Which of 11 crystals of space group C2/m that contain sulfur has a mean nearest-neighbour distance of 2.3725 Å, within 0.0200 Å? The mean nearest-neighbour distance is determined for one candidate at a time with the unnamed plane-wave code using r2SCAN. The table below gives the mean atomic mass of each candidate, which is known beforehand.

| candidate | mean atomic mass (u) |
|---|---|
| Ga2InAg3S6 | 64 |
| Sr3Nb2S7 | 56 |
| Y2Si2S7 | 42 |
| Zr2PtSnS8 | 63 |
| Pb5SeS4 | 124 |
| Sr4NbSbS8 | 59 |
| Nb2S5 | 49 |
| Ti2FeSe2S2 | 53 |
| In2S3 | 65 |
| Al2NiS4 | 34 |
| AlGa2Cu3S6 | 46 |

Since earlier results for crystals of space group C2/m that contain sulfur show that those with a higher mean atomic mass mostly have a larger mean nearest-neighbour distance, the mean atomic mass of each candidate offered a guide to where its mean nearest-neighbour distance would lie.

Calculated first, Sr4NbSbS8 has a mean nearest-neighbour distance of 2.6202 Å.

As the result exceeds the target, the search turns to a crystal with a lower mean atomic mass, namely Al2NiS4 (34 u), and obtains 2.3612 Å.

As this result meets the target within the tolerance, this crystal is the one being looked for, and the search was complete after two runs.